### Finding the biaxial strain in the (0001) plane that gives Au3Pt2 (R-3m) a chosen maximum zone-centre phonon frequency without LO shift

Using LAMMPS with EAM, we search for the biaxial strain in the (0001) plane at which Au3Pt2 (R-3m) reaches a maximum zone-centre phonon frequency without LO shift of 157.02 cm⁻¹, within 0.40 cm⁻¹. Calculations are available only at the following settings: -2, -1, 0, +1 and +2 %.

Our starting point is -2 %, which gives 148.74 cm⁻¹. Since the first run already sat at one end of the range of settings and its value was too low, the remaining candidates all lie on one side of it. Of these, 0 % comes next, and it gives 153.49 cm⁻¹. We are closer now, though not yet there, so we go on in the same direction to +1 %. This gives 155.59 cm⁻¹. From a straight line through the two most recent results, the target lies at about +1.7 %. So the next run is at +2 %, the nearest available setting. It gives 157.21 cm⁻¹. That is close enough to 157.02 cm⁻¹, and the search stops after four runs.